The task is to find the biaxial strain in the (0001) plane at which Al2AsP (R3m) has a maximum zone-centre phonon frequency without LO shift of 408.2 cm⁻¹, to within 1.0 cm⁻¹. The maximum zone-centre phonon frequency without LO shift is calculated with PBEsol in VASP 6.6.1. Runs are possible at -3, -1.5, 0, +1.5 and +3 % and at no other setting.

The search begins with a run at 0 %, which gives 416.3 cm⁻¹. The value is above the target. With only one run, the direction is not yet known, so we try -3 % as well and obtain 438.7 cm⁻¹.

A linear estimate based on the last two runs gives about +1.1 %. Running at the nearest setting, +1.5 %, yields 411.6 cm⁻¹. We are moving the right way but have not arrived yet, so we continue to +3 %. The result is 407.9 cm⁻¹. Since this value lies within the tolerance, no further run is needed.